The goal is a density of 6.401 g/cm³, within 0.010 g/cm³, for GaN (wurtzite). The setting to adjust is the pressure, and each run uses Tersoff in LAMMPS. You may choose from 0, 3, 6, 9 and 12 GPa, and no other settings are possible.

The first run, at 0 GPa, gives 6.109 g/cm³. So far the result is too low, and it is known that pressure raises the density. The search therefore continues with 6 GPa and obtains 6.277 g/cm³. Right direction, but not far enough yet. A run at 12 GPa gives 6.430 g/cm³. Since the results at 6 GPa and 12 GPa lie on either side of the target, 9 GPa is tried next and gives 6.356 g/cm³. Between the neighbouring settings 9 GPa and 12 GPa, the results bracket 6.401 g/cm³, yet both miss the tolerance. Of the two, 12 GPa comes closest with 6.430 g/cm³. Interpolating linearly, the target would be reached near 10.8 GPa.

To summarise, the next table shows all of these runs in the order they were performed.

| pressure (GPa) | density (g/cm³) |
|---|---|
| 0 | 6.109 |
| 6 | 6.277 |
| 12 | 6.430 |
| 9 | 6.356 |